# The defect formation energy of zirconium vacancies and a search for a chosen value

We are looking for a crystal among 10 zirconium vacancies whose defect formation energy is 4.02 eV to within 0.20 eV. The defect formation energy is calculated for one candidate after another, using PBE+D3(BJ) in VASP.

Earlier calculations already give the maximum shift of a host atom of each candidate, as listed in the following table.

```
candidate    crystal structure                                       defect  max. shift of a host atom (Å)
ZrSnTe4                   P3m1                 Zr vacancy, cell of 23 atoms                           1.25
ZrO2                 CdI2 type                 Zr vacancy, cell of 26 atoms                           0.98
ZrIN                      R-3m                 Zr vacancy, cell of 23 atoms                           0.19
ZrTiSe2S2                P-3m1                 Zr vacancy, cell of 23 atoms                           0.03
ZrSnS4                    P3m1                 Zr vacancy, cell of 23 atoms                           0.91
ZrHfSe2S2                 P3m1                 Zr vacancy, cell of 23 atoms                           1.12
ZrTiS4                   P-3m1                 Zr vacancy, cell of 23 atoms                           0.05
ZrSe2                CdI2 type                 Zr vacancy, cell of 26 atoms                           1.05
ZrHfTe2Se2                  Pm                 Zr vacancy, cell of 23 atoms                           0.16
Zr2Pt3Se7S3               P3m1  Zr vacancy (next to 6 Se), cell of 44 atoms                           0.28
```

Earlier results for zirconium vacancies show that those with a larger maximum shift of a host atom mostly have a lower defect formation energy. We used this to guide our choice of candidates. The calculation for the Zr vacancy in ZrHfTe2Se2, the first candidate, gives 4.93 eV. That is too high. The next candidate should have a larger maximum shift of a host atom, so we choose the Zr vacancy in Zr2Pt3Se7S3, with 0.28 Å, and obtain 6.95 eV. The result for the Zr vacancy in Zr2Pt3Se7S3 does not fit the rule of thumb, since it lies further from the target than before. More than the maximum shift of a host atom must play a part, so we keep searching. Since we are above the target, we look for a larger maximum shift of a host atom. For the Zr vacancy in ZrO2 it is 0.98 Å, and the result is 4.15 eV. With this result the crystal meets the requirement, and the search stops.